Target: a volume per atom of 19.0 Å³, within 0.3 Å³, among 8 crystals that contain thulium. Each candidate is calculated in turn with PBE+U in VASP.

Already available for all candidates is the mean atomic mass, shown below.

```
candidate             mean atomic mass (u)
TmNiO3 (Pnma)                           55
BaTmFe4O7 (P1)                          49
Eu2Tm3Pt3 (P6_3/mcm)                   174
TmCoO3 (Pnma)                           55
Tm2V2O7 (Fd-3m)                         50
GdTm2Mn6Ge6 (I4/mmm)                    84
Eu2TmGa8Ir3 (Immm)                     115
EuTm2O4 (Pnma)                          79
```

Among crystals that contain thulium, a higher mean atomic mass has mostly gone with a larger volume per atom in earlier results, and the search uses this as a guide.

1. The first candidate is GdTm2Mn6Ge6, and its volume per atom comes out as 16.7 Å³.
2. That is too low, so a crystal with a higher mean atomic mass is next: Eu2TmGa8Ir3, with a mean atomic mass of 115 u. It gives 19.1 Å³.

The crystal meets the requirement, so no further candidates are checked. Total: two runs.